Pressure needed for a chosen change in volume per atom in Al3As2P (P3m1)

Question: at which pressure does the change in volume per atom of Al3As2P (P3m1) come to -3.7 %, within 0.2 %? I answer it with r2SCAN+D3(BJ) calculations in GPAW. I can only run the calculation at 1, 2, 3 and 4 GPa.

I start at 3 GPa. It gives -3.3 %. The result is too high. With only one point I do not know which way to move, so I run 2 GPa: -2.3 %.

The last step moved away from the target. So I try 4 GPa, on the other side. Result: -4.3 %. No setting meets the tolerance. The target lies between the results of 3 GPa and 4 GPa, but neither is close enough. The closer one is 3 GPa, with -3.3 %. A straight line between the two results reaches -3.7 % at about 3.4 GPa.